Among 14 crystals that contain magnesium, the aim is to find one whose bulk modulus equals 62.70 GPa to within 4.00 GPa. Candidates are calculated one after another with MACE-MPA-0 in MACE 0.3.16. The table below lists the formation energy of every candidate, taken from earlier calculations.

```
candidate,structure,formation energy (eV/atom)
Mg2Hg2SeS3,R3m,-0.7441
Mg4HfTiO8,C2/m,-3.0919
MgInPO5,P2_1/c,-2.3569
MgZn2CdSi2O8,C2/m,-2.1893
Mg5HgSe5S,Cm,-1.1016
Mg2ZnSnO4,P4/mmm,-1.7874
Mg2Pt,antifluorite,-0.6297
MgCu2SiS4,P-3m1,-0.3809
MgAl,R-3m,0.0302
MgGaInO4,Imma,-2.1268
Mg5ZnTeSe3S2,Pm,-1.1200
CaMgPt3O8,R3m,-1.4247
Mg3Cd3Se4S2,Cm,-0.9727
Ba2MgAs2,Cmc2_1,-1.0252
```

Within crystals that contain magnesium, earlier results link a higher formation energy to a smaller value of bulk modulus in most cases. The candidates are chosen accordingly. The calculation for MgGaInO4, taken first, yields 142.77 GPa. The result lies above the target. The search therefore moves to Mg2Pt, whose formation energy is higher at -0.6297 eV/atom, and obtains 64.74 GPa. The crystal therefore meets the requirement, and no further candidate is examined.